Which of 9 crystals of two elements reaches an electronic permittivity of 4.8, to within 0.2? Candidates are calculated in turn with r2SCAN in the unnamed code. The table below lists the band gap of every candidate, taken from earlier calculations.

```
candidate,structure,band gap (eV)
ZnTe,wurtzite,1.826
MgS,NiAs type,4.073
HfO2,I4_1/amd,5.025
MgTe,NiAs type,1.402
MgSe,NiAs type,3.131
BaF2,P-62m,7.085
SrO,NiAs type,3.536
CsCl,CsCl type,5.913
In2Se3,Cc,1.489
```

Earlier results for crystals of two elements show that those with a larger band gap mostly have a lower electronic permittivity, and this guides the choice of candidates. First, In2Se3 is calculated, giving an electronic permittivity of 6.6. The next candidate, MgSe, has a larger band gap of 3.131 eV, chosen because the last result was too high. Its result is 5.8. The last two results, taken along a straight line, suggest a band gap of roughly 5.184 eV. Among the candidates left, HfO2 with 5.025 eV is the closest match and gives 3.9. From a linear estimate, the target should correspond to a band gap of about 4.128 eV. Next is MgS, whose band gap of 4.073 eV is nearest to that, giving 4.9. This crystal meets the target of 4.8, so the search ends after four runs.